### Setting the biaxial strain in the (001) plane to match a wanted volume per atom for LuNbO4 (P2/c)

At what biaxial strain in the (001) plane does LuNbO4 (P2/c) reach a volume per atom of 11.878 Å³, to within 0.020 Å³? To find out, we run PBEsol calculations in VASP at several settings. The set of settings that can be run is fixed to -0.75, 0, +0.75 and +1.5 %.

We start at 0 % and get 11.670 Å³. The result so far is too low. Since stretching a crystal usually gives it more volume, the next run moves to +0.75 %, which gives 11.781 Å³. A straight line through the last two runs reaches the target at about +1.41 %. The nearest available setting is +1.5 %, which gives 11.892 Å³. That is close enough to 11.878 Å³, and the search ends after three runs.

All runs are summarised in the following table, kept in the order in which they ran.

```
strain (%)  volume per atom (Å³)
0                         11.670
0.75                      11.781
1.5                       11.892
```